We have 9 crystals of space group P3m1 and want one with a minimum direct gap of 2.528 eV, give or take 0.100 eV. The minimum direct gap is calculated with LAK, using VASP, for one crystal at a time.

For each candidate, the volume per atom is known from previous calculations. We list these values first.

```
candidate  volume per atom (Å³)
LaYIn2O6                   14.0
MgZnSeS                    23.3
YAl2N3                     13.0
InBSbP                     22.8
AlInAs2                    26.6
Al2GaN3                    10.9
Si2Sn                      25.5
SiGe5                      23.5
GaCuS2                     17.7
```

Earlier results for crystals of space group P3m1 show that those with a larger volume per atom mostly have a smaller minimum direct gap. We use this to guide the choice.

For GaCuS2, our first candidate, the calculation gives 1.076 eV. To bring the result up, we pick a crystal with a smaller volume per atom, namely Al2GaN3 at 10.9 Å³. The calculation gives 3.822 eV. The linear estimate gives a volume per atom of about 14.1 Å³. The nearest candidate left is LaYIn2O6, whose volume per atom is 14.0 Å³, and its result is 2.092 eV. A straight line through the last two results puts the target at a volume per atom of about 13.2 Å³. Of the candidates left, YAl2N3 comes nearest, with 13.0 Å³, and it gives 3.180 eV. After four runs, the search ends without a match. The results so far, together with the rule that guided the search, place the wanted crystal at a volume per atom between 13.0 Å³ and 14.0 Å³, but none of the untried candidates falls in that range. The closest result was that of LaYIn2O6, at 2.092 eV.